## Dependence of the band gap of ZnSnAs2 (I-42d) on biaxial strain in the (001) plane

The aim was to find the biaxial strain in the (001) plane at which the band gap of ZnSnAs2 (I-42d) reached 0.678 eV, within 0.002 eV. This was determined by calculations with HSE06 in the unnamed plane-wave code. No settings other than -1, -0.5, 0, +0.5 and +1 % could be used for the runs.

The first run, at 0 %, gave 0.665 eV. The value was below the target. To establish the direction of change, a second run was made at +0.5 %, and it gave 0.608 eV. The change had been in the wrong direction, so a run at -0.5 %, on the other side, followed and gave 0.679 eV. The value was within the tolerance, so the search concluded after three runs.

The following table records every run in the sequence in which it was carried out.

| strain (%) | band gap (eV) |
|---|---|
| 0 | 0.665 |
| 0.5 | 0.608 |
| -0.5 | 0.679 |